# Searching among crystals of three elements for a target band gap

Here the search runs over 12 crystals of three elements, seeking a band gap of 4.741 eV within 0.100 eV. We compute one candidate at a time, with WC in GPAW. We take the structures as relaxed with LDA, a separate method from the one behind the tabulated values. We already have the mean atomic mass for all candidates. These values are listed here.

```
candidate         mean atomic mass (u)
TiSi3C4 (P3m1)                    22.5
Al2Ga3P5 (Cm)                     41.8
Ta3VO10 (Pm)                      53.8
Li2SeO3 (Cc)                      23.5
ZnCd3S4 (P-43m)                   66.4
Li2SO3 (Cc)                       15.7
ZrTaN2 (P-6m2)                    75.0
Li2TeO3 (Cc)                      31.6
GeSn2C (R3m)                      80.5
TiTaSi4 (P2_1/m)                  56.9
AlCu6Pt (R-3m)                    75.4
InPd2As (Pmn2_1)                 100.6
```

In earlier results for crystals of three elements, candidates with a higher mean atomic mass have mostly had a smaller band gap, which points the search in a useful direction. We calculate Ta3VO10 first and obtain 1.108 eV. To bring the value up, we pick TiSi3C4, whose mean atomic mass of 22.5 u is lower. This yields 1.069 eV. Here the rule of thumb fails, since TiSi3C4 moves the result away from the target. We bear in mind that the mean atomic mass is not all that counts and continue. To bring the value up, we pick Li2SO3, whose mean atomic mass of 15.7 u is lower. This yields 4.725 eV. That matches 4.741 eV within the tolerance, so this crystal is the one sought, found after three runs.